The question is at which share of Se replaced by S the electronic permittivity of Zn2AlAgSe4 (I-42m) reaches 5.870, within 0.050. This is answered by calculations with r2SCAN in the unnamed code. Apart from 0, 25, 50, 75 and 100 %, no settings are accessible to the runs.

At 25 %, a value of 6.105 is obtained.

The value is above the target. Since a single run does not show which way to go, a second one was made at 0 %, giving 6.344.

From a straight line through the two most recent results, the target should be met near 50 %. The run was made at 50 %, the nearest possible setting, giving 5.863.

That lies within the tolerance, and no further runs were needed.